**The biaxial strain in the (100) plane that gives ZrTi2O6 (C2) a chosen minimum direct gap**

At which biaxial strain in the (100) plane does the minimum direct gap of ZrTi2O6 (C2) reach 3.66 eV? A deviation of 0.01 eV is allowed. The runs use LDA in CP2K. Before these calculations, the structures were relaxed. The method for that step was PBEsol. The settings at which a calculation may be performed are restricted to -1.5, -0.75, 0, +0.75 and +1.5 %.

The first run is at 0 %. It gives 3.73 eV. The value is too high. With one run, the direction is open. A second run at -1.5 % yields 3.77 eV. The last step went the wrong way. So the next run is on the other side, at +1.5 %. It gives 3.66 eV. The target is 3.66 eV, and this is within the tolerance. We stop here.